# Search over pressure for a target lattice parameter b of CoNi2PdSi8 (Cm)

Goal: a lattice parameter b of 3.829 Å (tolerance 0.002 Å) for CoNi2PdSi8 (Cm), by adjusting the pressure. Method: PET-OMat-S in UPET 0.3.1. I can only run calculations at the following settings: 0, 1.5, 3 and 6 GPa.

I started at 0 GPa and obtained 3.842 Å. The value so far is too high. Since pressure usually shortens the lattice parameters, I moved to 1.5 GPa, which gave 3.830 Å. The result lies within the tolerance of the target, so no further runs are needed.